There are 10 crystals with the fluorite structure to choose from. The aim is an elastic constant C11 of 328 GPa, within 20 GPa. Candidates are calculated one after the other with PET-OMat-S in UPET. For each candidate, earlier calculations provide the volume per atom. The table collects these values.

| candidate | volume per atom (Å³) |
|---|---|
| CeO2 | 13.59 |
| RuGe2 | 17.48 |
| HfO2 | 10.87 |
| SnO2 | 11.38 |
| NiMo2 | 15.76 |
| MnAl2 | 17.23 |
| ZrO2 | 11.17 |
| NiSi2 | 13.34 |
| TiO2 | 9.43 |
| NbH2 | 8.00 |

Earlier results for crystals with the fluorite structure show a pattern. Those with a larger volume per atom mostly have a lower elastic constant C11. This guides our choice among them. First, HfO2 is calculated. Its elastic constant C11 is 559 GPa. This is above the target. A larger volume per atom should help. NiMo2 has a volume per atom of 15.76 Å³, and its result is 213 GPa. The last two results define a straight line. That line reaches the target at a volume per atom of about 14.13 Å³. Of the candidates left, CeO2 is nearest (13.59 Å³). It yields 335 GPa. CeO2 meets the target. Its value is 335 GPa.